The target is a lattice parameter a of 5.24 Å for TiHgBi2O6 (P4mm), with a tolerance of 0.01 Å. The setting varied is the pressure. Each run uses PBE+D3(BJ) in VASP 6.6.1. Calculations could be carried out at 0, 2, 4 and 6 GPa and at no other settings.

At 0 GPa, the calculation yields 5.34 Å.

The result so far is too high. It is known that pressure usually shortens the lattice parameters. The next run therefore uses 4 GPa. It gives 5.27 Å.

The last two runs suggest, on a straight line, a setting of about 5.7 GPa. The closest available choice is 6 GPa, which gives 5.24 Å.

The result is within the tolerance. No further runs are needed.

All runs are collected in the following table. They appear in the order in which they were carried out.

```
pressure (GPa),a (Å)
0,5.34
4,5.27
6,5.24
```